We look for the strain along [010] under uniaxial stress at which the density of Bi3Se4Br (C2/m) reaches 7.569 g/cm³, within 0.005 g/cm³, using PBEsol in VASP. Runs can only be done at -1.6, -0.8, 0, +0.8 and +1.6 %.

First, at +0.8 %: 7.547 g/cm³. So far the result is too low. Given that stretching a crystal usually lowers its density, -0.8 % is the natural next step, and it gives 7.596 g/cm³.

Linearly, the last two runs point to about +0.08 %. Running at 0 %, the nearest available, yields 7.571 g/cm³. The target of 7.569 g/cm³ is thus met within the tolerance after three runs.

The following table gives each run in turn, from first to last.

| strain (%) | density (g/cm³) |
|---|---|
| 0.8 | 7.547 |
| -0.8 | 7.596 |
| 0 | 7.571 |